This search looks for the thickness of a film with (10-10) faces that gives AlAs (wurtzite) a band gap of 1.92 eV, within 0.01 eV. Each run is a calculation with r2SCAN in GPAW. The calculations could be run only at 3.5, 6.9, 10.4 and 13.9 Å.

A first run at 13.9 Å returns 1.83 eV. Starting at one end of the range gave a value below the target. The search can now only go in one direction. It continues with 10.4 Å. The result there is 1.92 eV. That is within the tolerance, so the search ends here.